We look for the strain along the line at right angles to a shortest lattice vector under uniaxial stress that brings the mean nearest-neighbour distance of ZrPtSn2Se4S4 (single layer) to 2.5298 Å, within 0.0009 Å, using r2SCAN calculations in the unnamed plane-wave code. Only the settings 0, +0.75, +1.5 and +3 % are available for calculation.

We start at +0.75 % and obtain 2.5325 Å. The current value is too high. It is known that stretching a crystal usually moves its atoms apart, so the search shifts to 0 % and finds 2.5282 Å. Neither 0 % nor +0.75 % hits the target within the tolerance, although these neighbouring settings bracket 2.5298 Å. The closest result belongs to 0 %, at 2.5282 Å. Drawing a straight line between the two gives an estimate of about +0.28 % for where the target lies.